Which of 10 crystals of space group P-3m1 has a bulk modulus of 19.94 GPa, within 1.00 GPa? To answer this, the bulk modulus is calculated with rev-vdW-DF2 in VASP 6.6.1 for one candidate after another. From earlier calculations, the volume per atom is already known for each candidate. The values are as follows.

\begin{tabular}{lr}
\hline
candidate & volume per atom (Å³) \\
\hline
FeH2O2 & 8.03 \\
MgZn3I8 & 32.53 \\
Mg2In2Te2S3 & 26.26 \\
ZrMo2O8 & 16.23 \\
Mg3H4O5 & 8.34 \\
Al2CdSnO6 & 11.77 \\
SnSeS & 24.63 \\
Mg2Al2Te2S3 & 24.05 \\
TiTaS4 & 18.87 \\
Mg2Ga2Te2S3 & 24.08 \\
\hline
\end{tabular}

For crystals of space group P-3m1, earlier results indicate that the bulk modulus is mostly lower where the volume per atom is larger. The choice of candidates follows this trend.

1. The first candidate is Mg2Al2Te2S3, and its bulk modulus comes out at 35.82 GPa.
2. That is too high. A candidate with a larger volume per atom is needed, so MgZn3I8 (32.53 Å³) comes next and gives 19.95 GPa.

With this result, the search for a crystal near 19.94 GPa is complete.